Selection from crystals that contain tantalum by mean nearest-neighbour distance

Among 8 crystals that contain tantalum, one with a mean nearest-neighbour distance of 2.52 Å, within 0.02 Å, was to be found. Candidates were calculated one at a time with HSE06 in VASP 6.6.1. For each candidate, the mean atomic mass, which was known beforehand, is given in the following table.

| candidate | structure | mean atomic mass (u) |
|---|---|---|
| Ta3NbO10 | Cm | 56.84 |
| TiTa3C4 | Pm-3m | 79.85 |
| Ba2ScTaO6 | Fm-3m | 59.66 |
| Ba2LaTaO6 | C2/m | 69.05 |
| Ta3NbGa4O16 | C2 | 48.78 |
| LiTaO3 | cubic perovskite | 47.18 |
| TaPt | CsCl type | 188.01 |
| KTaO3 | cubic perovskite | 53.61 |

Earlier results for crystals that contain tantalum show that those with a higher mean atomic mass mostly have a larger mean nearest-neighbour distance, and this was used to guide the choice of candidates.

The first calculation was done for KTaO3 and gave a mean nearest-neighbour distance of 2.16 Å.

To bring the result up, Ba2LaTaO6 was taken next, as its mean atomic mass of 69.05 u is higher. It gave 2.18 Å.

Too low a result was obtained, and the next candidate, TiTa3C4, was picked for its higher mean atomic mass of 79.85 u. Its result is 2.21 Å.

Too low, so the search moved to a higher mean atomic mass, choosing TaPt at 188.01 u. It gave 2.79 Å.

The search has been stopped without a match. From the results so far and the rule that guided the search, the wanted crystal should have a mean atomic mass between 79.85 u and 188.01 u, but none of the untried candidates falls in that range. The closest result was that of TaPt, with 2.79 Å.